Goal: among 8 crystals of space group Cm that contain oxygen, one with a band gap of 2.5 eV, within 0.1 eV. Candidates run one by one with WC in FLEUR MaX-R8.1. The input structures are PBE relaxed structures. Candidates and their known mean atomic mass:

```
candidate   mean atomic mass (u)
ScAlGaInO6                    35
ZnBeO2                        27
LuGa2InO6                     53
Ga3InO6                       42
LuGa3O6                       48
ScGa2InO6                     40
MgZn2Cd3O6                    49
MgZn5O6                       37
```

For crystals of space group Cm that contain oxygen, earlier results link a higher mean atomic mass mostly to a smaller band gap, which guides the next choice.

The first candidate, ScGa2InO6, gives 1.8 eV.

That is too low, so the next candidate has a lower mean atomic mass: ScAlGaInO6, with 35 u. It gives 2.5 eV.

That meets the target. The search ends with this crystal after two runs.